For Sr2HfSnO6 (I4/m), the aim is to find the strain along [110] under uniaxial stress at which the band gap comes to 4.86 eV, within 0.01 eV, using r2SCAN calculations in the unnamed plane-wave code. Only the settings -1, 0, +1 and +2 % were available for the runs.

A first run is made at -1 % and gives 5.02 eV. A value that is too high at an end of the range leaves just one direction to go. So the search moves to +1 %. This run gives 4.89 eV. Still short of the target after a step in the right direction, the search goes on to +2 %. The result is 4.82 eV. Neither of the adjacent settings +1 % and +2 % meets the tolerance, although the target of 4.86 eV lies between their results. The closest result belongs to +1 %, with 4.89 eV. A linear estimate between the two puts the crossing at roughly +1.4 %.